For Cd3Hg3Se2S4 (Cm), the strain along [100] under uniaxial stress was sought at which the uniaxial stress equalled 0.64 GPa to within 0.06 GPa. The runs used SevenNet-0 in SevenNet. The workflow allowed runs at -1.6, -0.8, +0.8 and +1.6 % and at no other settings.

The search began at −0.8 %, which gave −0.30 GPa.
At this point the result was too low. It is known that more stretching needs more tensile stress. The search therefore moved to +0.8 %, which gave 0.31 GPa.
A linear estimate from the last two runs put the target at about +1.67 %, so the next run was made at the nearest available setting, +1.6 %. It gave 0.63 GPa.
This value was accepted as within the tolerance, which ended the search.